Using PET-OMAD-S+D3(BJ) in UPET, we look for the strain along [010] under uniaxial stress that brings the uniaxial stress of ZnCdSeS (Pm) to −1.3 GPa, within 0.1 GPa. Keep in mind, though, that runs are possible at -2, -1, +1 and +2 % and nowhere in between.

First we try −1 %. That gives −0.6 GPa.

What we have so far is too high. Physics helps here: more stretching needs more tensile stress. Following that, the next setting is −2 %, and it gives −1.3 GPa.

This lands close enough to −1.3 GPa, so we are done after two runs.